For LuMnCoO4 (R3m), we want the biaxial strain in the (0001) plane at which its volume per atom equals 11.98 Å³ within 0.03 Å³. Runs with PET-OMat-S in UPET 0.3.1 settle this. The settings available for the runs were -4.5, -3, -1.5 and 0 %, and no others.

The search begins at 0 %, with a result of 12.38 Å³.
The value so far is too high. Since stretching a crystal usually gives it more volume, the next setting should lie on the side that corrects this, so we try −1.5 %, which gives 12.19 Å³.
A straight line through the last two runs reaches the target at about −3.2 %. The nearest available setting is −3 %, which gives 11.99 Å³.
That is close enough to the target of 11.98 Å³, and the search stops after three runs.

To keep track of them, the runs are listed here in the same order in which they were done.

\begin{tabular}{lr}
\hline
strain (\%) & volume per atom (Å³) \\
\hline
0 & 12.38 \\
-1.5 & 12.19 \\
-3 & 11.99 \\
\hline
\end{tabular}